At which pressure does SiSn3C2 (P3m1) reach a mean nearest-neighbour distance of 2.1452 Å, within 0.0020 Å? This is answered with rVV10 calculations in the unnamed plane-wave code. Only the settings 0, 2, 4 and 8 GPa are available for calculation.

A first calculation at 0 GPa gives 2.1558 Å.

The last result was too high. The relevant physical fact is that pressure usually brings the atoms closer together. Accordingly, 2 GPa was chosen next. This run gave 2.1463 Å.

This is within the tolerance. The search is complete.